Using the unnamed code with PBE, the volume per atom is calculated for one of 14 crystals of space group P4/mmm after another, until one comes within 0.900 Å³ of 8.652 Å³.

Each candidate's mean atomic mass is already available, as listed here.

```
candidate  mean atomic mass (u)
Be3ReH                     42.9
V3AlN4                     29.5
LaTaO                     112.0
MgCd5O6                    56.9
InTe4                     125.0
LiBi3                     158.5
GaIn5P6                    69.1
Hf4Br                     158.8
Al5Ni3Pt2                  70.1
In                        114.8
WGe5                       91.2
SeO                        47.5
NiO                        37.3
ZrS2                       51.8
```

The choice here is guided by earlier results for crystals of space group P4/mmm, where a higher mean atomic mass has mostly come with a larger volume per atom. The first candidate is In, and its volume per atom comes out as 30.665 Å³. Too high. Moving to a lower mean atomic mass, the next choice is V3AlN4 (29.5 u), which yields 8.755 Å³. This is the crystal that was being looked for, so the search ends here.